The question is which biaxial strain in the (001) plane brings the mean nearest-neighbour distance of Hf4Co4Ge7 (I4/mmm) to 2.519 Å, within 0.001 Å. Calculations with PBE in the unnamed plane-wave code answer it. The set of possible settings is limited to -1, -0.5, 0, +0.5 and +1 %.

First setting: 0 %. Result: 2.534 Å. So far the result is too high. Since stretching a crystal usually moves its atoms apart, the next setting is -1 %. It gave 2.519 Å. This is within the tolerance. The search ends.